Here we look for the pressure at which the band gap of In5AsP4 (I-4) equals 1.242 eV, within 0.030 eV, based on HSE06@PBE calculations in GPAW 26.7.0. Each crystal structure had first been relaxed with PBE, and these calculations build on that. Runs are available only at the following settings: 0, 2, 4 and 6 GPa.

A first run at 0 GPa yields 0.877 eV. The search started at one end of the range of settings. That first value was too low, so the search has to head the other way. Trying 2 GPa gives 1.076 eV. The last two runs, joined by a straight line, give an estimate of about 3.7 GPa. The next run therefore goes to 4 GPa, the nearest available setting, giving 1.250 eV. That is within the tolerance, so the search ends here.